## Crystals of space group Pa-3 that contain selenium: screening by minimum optical phonon frequency

The aim is a minimum optical phonon frequency of 54 cm⁻¹, within 2 cm⁻¹, among 8 crystals of space group Pa-3 that contain selenium. Each candidate gets its own PET-OMAD-S calculation in UPET.

Previous calculations give these mean nearest-neighbour distances for the candidates.

| candidate | mean nearest-neighbour distance (Å) |
|---|---|
| RuSe2 | 2.46 |
| FeSe2 | 2.36 |
| CoSe2 | 2.37 |
| RhSe2 | 2.48 |
| NiSe2 | 2.41 |
| PdSe2 | 2.49 |
| IrSe2 | 2.48 |
| OsSe2 | 2.46 |

Among crystals of space group Pa-3 that contain selenium, a larger mean nearest-neighbour distance has mostly gone with a lower minimum optical phonon frequency in earlier results, so the choice is made with that in mind.

1. RuSe2 is calculated first and gives 131 cm⁻¹.
2. Too high. Next is PdSe2, which has a larger mean nearest-neighbour distance (2.49 Å), giving 54 cm⁻¹.

Found it. This crystal meets the tolerance after two runs.